This part of the work searches over biaxial strain in the (0001) plane for Ge3Sn (P3m1) until its volume per atom matches 25.9 Å³ to within 0.1 Å³, using GFN1-xTB calculations in tblite. Only -0.8, 0, +0.8 and +1.6 % are open to us as settings for the runs.

The first run, at +1.6 %, gives 26.7 Å³.

So far the result is too high. Since stretching a crystal usually gives it more volume, we moved to 0 % next, and that gave 26.1 Å³.

The linear estimate from the two most recent runs is about -0.53 %, so we went to the nearest available setting, -0.8 %. That gives 25.9 Å³.

This is close enough to the target of 25.9 Å³, and we stop after three runs.

Below is the complete list of runs, kept in the order they were made.

```json
[
  {"strain (%)": 1.6, "volume per atom (Å³)": 26.7},
  {"strain (%)": 0, "volume per atom (Å³)": 26.1},
  {"strain (%)": -0.8, "volume per atom (Å³)": 25.9}
]
```